Suppose we want the volume per atom of CaPbF4 (R-3m) to be 15.500 Å³, give or take 0.030 Å³. What biaxial strain in the (0001) plane is needed? Calculations with PBEsol, using ABINIT, will tell us. Each calculation has to use one of the settings listed here: -2, -1, 0, +1 and +2 %.

The first run, at 0 %, gives 15.191 Å³. At the moment the value is too low. It helps to recall that stretching a crystal usually gives it more volume. Following this, we choose +1 %, and the result is 15.335 Å³.

A linear estimate from the last two runs points to about +2.1 %. The nearest setting we can use is +2 %, and it gives 15.482 Å³. That is close enough to the target of 15.500 Å³, and we can stop.